AgInTe2 (R3m): finding the right biaxial strain in the (11-20) plane for a target mean nearest-neighbour distance

Take AgInTe2 (R3m). Which biaxial strain in the (11-20) plane gives it a mean nearest-neighbour distance of 2.7671 Å, to within 0.0005 Å? We'll find out by running vdW-DF-cx in SIESTA. We can't pick any setting we like. We can run at -0.8, 0, +0.8 and +1.6 %, and only there.

First run: 0 %. Result: 2.7612 Å. Our value is too low. Because stretching a crystal usually moves its atoms apart, the next step is +0.8 %. It gives 2.7633 Å. The straight line through the last two results reaches the target near +2.25 %. So next is +1.6 %, the closest we have. That gives 2.7670 Å. Close enough to 2.7671 Å. We can stop.

Let's put all the runs in one table, first to last.

```
strain (%)	mean nearest-neighbour distance (Å)
0	2.7612
0.8	2.7633
1.6	2.7670
```